Determination of the biaxial strain in the (001) plane at which SiGe5N8 (I-4) attains a target strain normal to the plane

The biaxial strain in the (001) plane at which the strain normal to the plane of SiGe5N8 (I-4) reaches 2.72 %, within 0.30 %, was sought by calculations at the PBEsol level with VASP. The accessible settings are restricted to -2.4, -1.2, +1.2 and +2.4 %, and no runs are possible at any other value.

The search was started at +2.4 %. The result was -2.62 %.

So far the result is too low. It is known that a crystal that is stretched in a plane usually gets thinner across it. Accordingly, -1.2 % is chosen as the next setting, and 1.39 % is obtained.

A straight line through the last two runs reaches the target at about -2.4 %. The nearest available setting, -2.4 %, was used next and gave 2.80 %.

This lies within the tolerance, and the search is ended.